This section searches for the biaxial strain in the (001) plane at which WMoS4 (Pm) has a band gap of 0.755 eV, within 0.010 eV. The runs use LDA in GPAW. For the crystal structures, a prior relaxation with PBE+D3(BJ) was used. The data set covers 0, +0.75, +1.5 and +2.25 % and no intermediate settings.

A first calculation at +0.75 % yields 0.729 eV. At this point the value is too low. To find out which way to go, a run at 0 % is added, and it gives 0.759 eV. With the target of 0.755 eV met within the tolerance, the search ends.